**Tuning the volume per atom of YSc2N3 (Immm) by pressure**

For YSc2N3 (Immm), we look for the pressure that gives a volume per atom of 12.11 Å³ within 0.03 Å³, using PBE calculations in VASP 6.6.1. We restrict the calculations to the settings 0, 2, 4, 6 and 8 GPa, since the setup admits no others.

The first run, at 0 GPa, gives 12.63 Å³. So far the value is too high. We know that pressure lowers the volume per atom. The next run therefore uses 2 GPa and returns 12.50 Å³. From a linear estimate through the last two points, the target lies at about 8.0 GPa. At the nearest setting, 8 GPa, we find 12.13 Å³. The value falls within the tolerance. We stop the search.